**Search over strain along [001] under uniaxial stress for a chosen density of CoPd (Cmmm)**

This search determined the strain along [001] under uniaxial stress at which the density of CoPd (Cmmm) equalled 10.887 g/cm³ within 0.005 g/cm³, using PBEsol in VASP 6.6.1. The available settings were limited to -2, -1, 0, +1 and +2 %, and no runs were made at other values.

The search began at +1 %, where the calculation gave 10.822 g/cm³.

The result up to this point was too low. Because stretching a crystal usually lowers its density, the setting was changed to -1 %. This gave 10.869 g/cm³.

The straight line through the two most recent results crossed the target near -1.8 %. At -2 %, the nearest available setting, the result was 10.887 g/cm³.

The target of 10.887 g/cm³ was thereby met within the tolerance, and the search ended after three runs.